## Matching a wanted longitudinal speed of sound within a set of crystals that contain fluorine

The task is to find, among 11 crystals that contain fluorine, a crystal with a longitudinal speed of sound of 6.68 km/s, within 0.07 km/s. We calculate the longitudinal speed of sound for one candidate after another, with r2SCAN in the unnamed code.

Earlier calculations provide the volume per atom of every candidate, which we collect here.

```
candidate                  volume per atom (Å³)
ThNa2F6 (P-62m)                          13.008
Cs2LiGaH4F2 (C2/m)                       16.389
NaMgF3 (Pnma)                            11.114
RbSeCF3 (P2_1/c)                         21.672
MnCoF6 (R-3)                             11.824
RbCdF3 (cubic perovskite)                17.216
SrNiF6 (R-3m)                            12.071
Ba2SrF6 (P-3m1)                          18.599
CdF2 (fluorite)                          13.038
ThRb2F6 (P-62m)                          17.339
CsSnF3 (cubic perovskite)                21.203
```

For crystals that contain fluorine, earlier results suggest a simple trend: the volume per atom and the longitudinal speed of sound tend to move in opposite directions, so a larger volume per atom mostly means a lower longitudinal speed of sound. We let this trend guide the search.

For ThNa2F6, the first crystal we calculate, the longitudinal speed of sound is 4.10 km/s.

We are below the target, and a crystal with a smaller volume per atom comes next: NaMgF3, at 11.114 Å³. Its result is 6.71 km/s.

With this, the target of 6.68 km/s is met, and the search among the crystals ends.